This section describes a search for the share of Sn replaced by Pb that brings the mean nearest-neighbour distance of SnTe (rock salt) to 3.2629 Å, with a tolerance of 0.0040 Å. All runs use PBE in the unnamed code. Only the settings 0, 25, 50, 75 and 100 % are available for runs.

The search is started at 0 %, where 3.2035 Å is found. Because the first run was placed at the end of the available range and its value was too low, the search is restricted to the settings on one side. The next run uses 25 %, and 3.2254 Å is obtained. The last two runs are joined by a straight line, which meets the target at roughly 68 %. A run at 75 %, the nearest available setting, yields 3.2657 Å. With this result inside the tolerance, the search is complete after three runs.